**Pressure as a means to set the Fermi velocity of Sn (bcc)**

The question is at which pressure the Fermi velocity of Sn (bcc) reaches 15.2 ×10⁵ m/s, within 0.1 ×10⁵ m/s. Calculations with PBEsol in Elk answer it. These calculations start from structures relaxed with r2SCAN. Values can be obtained at 0, 1.5, 3 and 4.5 GPa, but not in between.

A first run is made at 0 GPa. The result is 14.5 ×10⁵ m/s.

Too low a result at the end of the range leaves only one direction open. The first run gave such a result. The next run therefore uses 3 GPa. It yields 15.2 ×10⁵ m/s. The search ends here. At 3 GPa, the value is 15.2 ×10⁵ m/s, within the tolerance. It took two runs.